For Li2FeOsN6 (R-3), the aim is to find the pressure at which the maximum atomic spin moment comes to 0.0 μB within 0.1 μB. Calculations with optB86b-vdW, carried out in VASP, settle the matter. It should be said that the structures were not relaxed in these calculations but had been relaxed beforehand with PBE. Runs are possible at no settings other than 0, 4, 8 and 16 GPa, so the question can be answered only to within the spacing of this set.

The first run, at 0 GPa, gives 1.1 μB. The search began at an end of the available settings, where the result proved too high. With every remaining option on the opposite side, the natural next step was 4 GPa, and it produced 0.7 μB.

The last two runs, joined by a straight line, suggest that the target is reached at about 11.0 GPa. We therefore take 8 GPa, the nearest setting, and obtain 0.3 μB. The direction was right but the step too small, so the next run is made further on, at 16 GPa, and gives 0.0 μB. That is close enough to 0.0 μB, so no further run is needed.